At which biaxial strain in the (001) plane does the density of MoB (Cmcm) come to 8.924 g/cm³, within 0.020 g/cm³? We answer this with HSE06 runs in the unnamed plane-wave code. The setup allows runs at -1.6, -0.8, 0, +0.8 and +1.6 % and at no other settings.

We start at 0 % and get 8.736 g/cm³.

So far the value is too low, and stretching a crystal usually lowers its density. This points to −1.6 % as the next setting. It gives 8.927 g/cm³. That lies close enough to 8.924 g/cm³, and the search ends after two runs.